Which of 11 point defects in crystals that contain oxygen has a change in volume per atom of −5.45 %, within 0.80 %? Candidates were calculated one after another with r2SCAN+D3(BJ) in GPAW.

For each candidate, the table below lists the distance to the site's neighbours from earlier calculations.

| candidate | crystal structure | defect | mean distance to neighbours (Å) |
|---|---|---|---|
| SnO | P4/nmm | 25% Sb | 2.17 |
| GeO2 | rutile | 25% F | 2.23 |
| BiIO | P4/nmm | Sn-doped, cell of 24 atoms | 2.19 |
| MgO | rock salt | 25% F | 2.18 |
| Ba2PbO4 | I4/mmm | 25% Cl | 2.60 |
| ZrO2 | CdI2 type | 16.7% N | 2.19 |
| AgIO4 | I-42m | S-doped, cell of 24 atoms | 1.49 |
| PbO | P4/nmm | 25% Ag | 2.13 |
| SiO2 | I4/mcm | Sb-doped, cell of 24 atoms | 2.01 |
| ZnSn7O8 | Pmm2 | 12.5% N | 2.18 |
| GaInO3 | R3c | 25% Pb | 2.33 |

Earlier results for point defects in crystals that contain oxygen show that those with a larger distance to the site's neighbours mostly have a larger change in volume per atom, and this trend guided the choice of candidates.

1. For Sb-doped SiO2, the first candidate, the calculated change in volume per atom is 3.93 %.
2. Next, S-doped AgIO4 was chosen for its smaller distance to the site's neighbours of 1.49 Å, since the previous value was too high. It yields −5.23 %.

The search among crystals stopped here, with the sought crystal identified after two runs.